**Locating a specified surface energy among films with (11-20) faces**

One candidate at a time, PBEsol calculations in VASP give the surface energy of 11 films with (11-20) faces, until one reaches 0.608 J/m² within 0.060 J/m².

Earlier calculations give the mean nearest-neighbour distance of each candidate, listed below.

```
candidate          crystal structure   film  mean nearest-neighbour distance (Å)
In2AsP(11-20)                    R3m  4.2 Å                               2.5181
Cd2PI(11-20)                    P3m1  6.5 Å                               2.5569
SnPb4Se3S2(11-20)               R-3m  4.2 Å                               2.7189
Ce2NiSi3(11-20)                P-6m2  4.0 Å                               2.4507
CuAuSn2(11-20)                 P-3m1  4.2 Å                               2.6026
Li2Pt(11-20)                  P6/mmm  6.3 Å                               2.4194
ZnCu6(11-20)                    R-3m  6.4 Å                               2.4555
PtAs(11-20)                NiAs type  7.8 Å                               2.4784
HfTiC(11-20)                     R3m  4.8 Å                               2.0740
InAgSn(11-20)                   P3m1  5.0 Å                               2.8307
HgSe(11-20)                 wurtzite  6.5 Å                               2.6032
```

Earlier results for films with (11-20) faces show that those with a larger mean nearest-neighbour distance mostly have a lower surface energy. The search uses this to choose the next candidate.

1. First calculated is HgSe(11-20). Its surface energy comes out as 0.180 J/m².
2. Since the value is below the target, a crystal with a smaller mean nearest-neighbour distance is chosen next. This is In2AsP(11-20), at 2.5181 Å, and it gives 0.496 J/m².
3. The last two results define a straight line that meets the target at a mean nearest-neighbour distance of about 2.4879 Å. The nearest remaining candidate, PtAs(11-20) at 2.4784 Å, yields 0.650 J/m².

That is within the tolerance, which ends the search with this crystal.